Out of 12 crystals of space group Amm2 that contain bromine, which one comes to a band gap of 1.504 eV, within 0.080 eV? We check the candidates one after another with PBEsol in GPAW 26.7.0.

Previous calculations provide a starting point: the formation energy of each candidate, shown here.

| candidate | formation energy (eV/atom) |
|---|---|
| Na2PdBr3Cl | -1.167 |
| CsPbIBr2 | -1.328 |
| CsKPb2Br6 | -1.388 |
| Ba2Fe4P3Br3 | -0.648 |
| In2IBr | -0.649 |
| K2PtI3Br | -1.102 |
| KPbBr3 | -1.354 |
| Cs2Ag4BrCl5 | -0.968 |
| Cs2BaSnBr5Cl | -1.752 |
| Cs2CdSnBr5Cl | -1.396 |
| Sr2Fe4P3Br3 | -0.606 |
| BaSrFe4P3Br3 | -0.640 |

The choice is guided by a pattern seen earlier in crystals of space group Amm2 that contain bromine. Those whose formation energy is higher mostly have a smaller band gap.

1. The first candidate is KPbBr3, with a band gap of 1.948 eV.
2. That is too high, so the next pick has a higher formation energy: Na2PdBr3Cl, at -1.167 eV/atom. It gives 0.731 eV.
3. The linear estimate from the last two results is a formation energy of about -1.286 eV/atom. That makes CsPbIBr2, with -1.328 eV/atom, the nearest remaining match, and it gives 1.452 eV.

That does it. CsPbIBr2 comes out at 1.452 eV, meeting the target of 1.504 eV after three runs.